Using revPBE in SIESTA 5.4.2, we calculate the net spin moment per atom of 8 crystals of space group Amm2 one at a time until one reaches 0.476 μB, within 0.060 μB. Before these calculations, the crystal structures had been relaxed with PBEsol.

Each candidate's density of states near the Fermi level is known from earlier calculations. These values are shown below.

| candidate | DOS within 0.2 eV of the Fermi level (states/eV per atom) |
|---|---|
| MnWB2 | 0.4 |
| Fe3Co4Ni | 0.9 |
| Mn2Fe5Pt | 1.1 |
| CoPdSi | 0.7 |
| Mn2Fe5Co | 1.0 |
| Co4NiRu3 | 1.1 |
| Fe2Co2NiPt | 0.8 |
| Mn2Fe5Ni | 1.5 |

Among crystals of space group Amm2, a higher density of states near the Fermi level has mostly gone together with a larger net spin moment per atom in earlier results, and the search makes use of this.

For Mn2Fe5Pt, the first candidate, the calculated net spin moment per atom is 2.055 μB. Being above the target, this result leads us to MnWB2, which has a lower density of states near the Fermi level of 0.4 states/eV per atom. The calculation returns 0.505 μB. The search thus ends with this crystal, which matches the target of 0.476 μB within the tolerance. In total it took two runs.